# A survey of crystals that contain germanium for a target band gap

Calculations with VASP, using HSE06+D3(BJ), are performed candidate by candidate in order to find which of 11 crystals that contain germanium has a band gap of 0.402 eV, within 0.100 eV. The crystal structures had previously been relaxed with r2SCAN. The table below gives the mean atomic mass of each candidate, which is known in advance.

| candidate | structure | mean atomic mass (u) |
|---|---|---|
| Si5GeN8 | Pm | 23.2 |
| ZnGeN2 | R-3m | 41.5 |
| CdGeAs2 | I-42d | 83.7 |
| SiGeSn | Cm | 73.1 |
| SiGe3O8 | Pmm2 | 31.2 |
| SiGe3O8 | Immm | 31.2 |
| SiGe3O8 | Cmmm | 31.2 |
| SrGeO3 | cubic perovskite | 41.6 |
| Mg2Zn2SiGeS8 | C2/m | 38.3 |
| SiGe3O8 | Pmmm | 31.2 |
| CsGeI3 | P4/mbm | 117.2 |

Earlier results for crystals that contain germanium show that those with a higher mean atomic mass mostly have a smaller band gap, and this guides the choice of candidate.

The first candidate is ZnGeN2, whose band gap comes out at 2.062 eV. The value lies above the target, and SiGeSn, whose mean atomic mass of 73.1 u is higher, is tried next. The result is 0.668 eV. Joining the last two results by a straight line suggests a mean atomic mass near 79.1 u. Among those left, CdGeAs2 (83.7 u) is the nearest and gives 0.452 eV. This is the crystal that was looked for, and no further candidates need be examined.